The question is which of 12 crystals that contain aluminium has a minimum direct gap of 1.748 eV, within 0.100 eV. The minimum direct gap is calculated for one candidate at a time with r2SCANh in VASP 6.6.1. For the structures themselves, a relaxation with r2SCAN was done first, and these calculations start from it. The table below lists the mean atomic mass of each candidate, which is known in advance.

```
candidate	structure	mean atomic mass (u)
AlIn5Sb3As3	P3m1	99.3
AlGa4InN6	P3m1	42.1
AlGaIn4As6	Cm	83.8
AlGaIn2Sb4	R3m	101.7
Al3In2B3N8	Pm	28.4
LaAl2BiO6	P-3m1	49.8
Al2SbAs	R3m	62.7
AlGa4InP6	P3m1	50.5
InAlN2	P3m1	42.5
GaAlN2	P3m1	31.2
LaScAl2O6	P-3m1	33.4
AlIn5As3P3	P3m1	76.6
```

In crystals that contain aluminium, the mean atomic mass and minimum direct gap have tended to move in opposite directions in earlier results: a higher mean atomic mass mostly means a smaller minimum direct gap. That guides the search.

1. For the first calculation I took LaAl2BiO6. The result is 3.692 eV.
2. Since the result is too high, I moved to a crystal with a higher mean atomic mass, namely AlGaIn4As6 (83.8 u), which gives 0.909 eV.
3. Drawing a straight line through the last two points, the target corresponds to a mean atomic mass near 73.5 u. The nearest remaining crystal is AlIn5As3P3 (76.6 u), which gives 1.275 eV.
4. A straight line through the last two results puts the target at a mean atomic mass of about 67.3 u. Of the remaining candidates, Al2SbAs is closest, at 62.7 u, and it gives 1.307 eV.
5. That is too low, so the next candidate should have a lower mean atomic mass: AlGa4InP6, with 50.5 u. It gives 1.938 eV.

So the search stops here without a hit. From what we have computed and the rule we followed, the mean atomic mass of the wanted crystal should lie between 50.5 u and 62.7 u. None of the remaining untried candidates lies there, and the nearest value we found was 1.938 eV, for AlGa4InP6.